For TaIr3 (Cu3Au type), we want to find the biaxial strain in the (001) plane at which the density comes to 21.11 g/cm³, within 0.03 g/cm³. We answer this with calculations using PBEsol in VASP. We cannot choose any setting we like here. The only ones we can run are 0, +0.75, +1.5 and +2.25 %.

We begin at 0 %. This first run gives 21.45 g/cm³.

At this point the result is too high. Here a basic fact helps us: stretching a crystal usually lowers its density. Following it, we choose +1.5 % for the next run and obtain 21.09 g/cm³.

Because this is within the tolerance, the search is finished after two runs.